Choice of share of I replaced by F for a target shear modulus of KI (rock salt)

Target: a shear modulus of 11 GPa for KI (rock salt), within 1 GPa. The share of I replaced by F is varied, and each run is calculated with PBEsol in VASP. Calculations are available only at 0, 25, 50, 75 and 100 %.

The first run, at 0 %, gives 6 GPa. With the value of the first run too low at the extreme setting, the search can proceed in one direction only. It continues with 50 %, giving 8 GPa. The last step went the right way but not far enough, so 75 % is next. It gives 11 GPa. The result meets the target of 11 GPa within tolerance, so the search stops here, after three runs.